This section determines the pressure for which the density of Nb2SiC (Pmmn) is 6.789 g/cm³ within 0.020 g/cm³. All runs use PBE in GPAW. Runs are available at 0, 3, 6 and 12 GPa and at no intermediate or further settings.

The first run, at 0 GPa, gives 6.587 g/cm³. So far the result is too low. From physics, pressure raises the density. Accordingly, 6 GPa was run next, and it gave 6.791 g/cm³.

This meets the target within the tolerance. The search stops here, with two runs made in total. Interpolated between the calculated points, the setting for exactly 6.789 g/cm³ is about 5.94 GPa.